# Which biaxial strain in the (0001) plane gives the wanted longitudinal speed of sound for ZnGeN2 (R-3m)

This search looks for the biaxial strain in the (0001) plane that gives ZnGeN2 (R-3m) a longitudinal speed of sound of 7.2 km/s. The tolerance is 0.1 km/s. Each run uses PBEsol in Quantum ESPRESSO 7.5. Only -2.4, -1.2, 0, +1.2 and +2.4 % can be used. Other settings are not available for runs.

A first calculation at 0 % gives 7.0 km/s. The result lies below the target. A second setting is needed to see the trend. At +2.4 %, the value is 6.4 km/s. A linear estimate from the last two runs points to about -0.8 %. The closest setting that can be used is -1.2 %. The result there is 7.2 km/s. The result meets the target of 7.2 km/s within the tolerance. The search stops after three runs.